### Finding the biaxial strain in the (100) plane that gives ScTaGe2Pb2 (C2) a chosen volume per atom

This part searches for a value of the biaxial strain in the (100) plane that brings the volume per atom of ScTaGe2Pb2 (C2) to 22.68 Å³. Results within 0.06 Å³ count as a match. The method is PBE, and the program is CP2K. Runs are possible only at the following settings: 0, +1.5, +3 and +4.5 %.

I started at 0 %. This gives 21.40 Å³. So far the result is too low. Since stretching a crystal usually gives it more volume, the next setting should be +1.5 %. The run with +1.5 % gives 21.83 Å³.

The last two runs define a straight line. This line reaches the target at roughly +4.5 %. The run at the nearest setting, +4.5 %, gives 22.64 Å³. This result is within the tolerance of the target. The search ends here.